The aim is to find, among 11 crystals that contain strontium, one with a band gap of 1.80 eV, to within 0.10 eV. The band gap is calculated with PBEsol in VASP 6.6.1, one candidate at a time. The formation energy of each candidate, from earlier calculations, is listed below.

```
candidate,formation energy (eV/atom)
SrCuPt (Imma),-0.495
Sr2CaTi3O9 (P4/mmm),-3.261
SrPbF4 (R-3m),-3.164
Sr4TeSe3 (Pm-3m),-1.955
NaSr2TaS6 (Fm-3m),-1.089
SrZrO3 (R-3c),-3.409
SrLaGa8 (C2/m),-0.489
Sr3ZrHfRuO9 (P3m1),-2.925
SrCa2Te3 (P-3m1),-1.675
SrCaMn2O6 (P4/mmm),-2.340
SrCaO4 (C2/m),-2.019
```

In crystals that contain strontium, as earlier results show, a smaller band gap mostly accompanies a higher formation energy. The search uses this as a guide.

The first candidate is SrLaGa8, with a band gap of 0.00 eV.

The last result is too low, so a crystal with a lower formation energy comes next: SrCa2Te3, at -1.675 eV/atom. It gives 1.39 eV.

A straight line through the last two results puts the target at a formation energy of about -2.025 eV/atom. Of those left, SrCaO4 comes nearest (-2.019 eV/atom) and gives 2.91 eV.

The straight line through the two latest results meets the target at a formation energy near -1.768 eV/atom. The next candidate, Sr4TeSe3 (-1.955 eV/atom), returns 1.87 eV.

The search ends with this crystal, which meets the target after four runs.